### Search over pressure for a target lattice parameter c of HfWO5 (Pmn2_1)

At which pressure does the lattice parameter c of HfWO5 (Pmn2_1) reach 13.0348 Å, within 0.0100 Å? This is determined by calculations with PET-MAD-S 1.6 in UPET. Only the settings 0, 2.5, 5 and 10 GPa are available for calculation.

A first run at 0 GPa gives 13.2316 Å. The value so far is too high. Since pressure usually shortens the lattice parameters, the next setting was taken on the side this indicates: 2.5 GPa, which gave 13.1768 Å. By a straight line through the two latest results, the target lies at about 9.0 GPa. The run at 10 GPa, nearest to it, gives 13.0373 Å. The result lies within the tolerance of the target, so the search was ended after three runs.